For SnO (single layer), which biaxial strain in its plane brings the minimum direct gap to 2.687 eV, give or take 0.010 eV? We find out by running WC in FLEUR. The structures used here had already been relaxed with PBEsol. Keep in mind that the runs are limited to -1.6, -0.8, 0, +0.8 and +1.6 %.

We start at +1.6 % and get 2.906 eV. We started at the edge of the range and landed too high. From here the search can only go one way, so we try 0 %. This gives 2.804 eV. Drawing a straight line through the last two results, we expect the target at about -1.84 %. At -1.6 %, the nearest setting we can use, the result is 2.685 eV. This is within the tolerance, and no further runs are needed.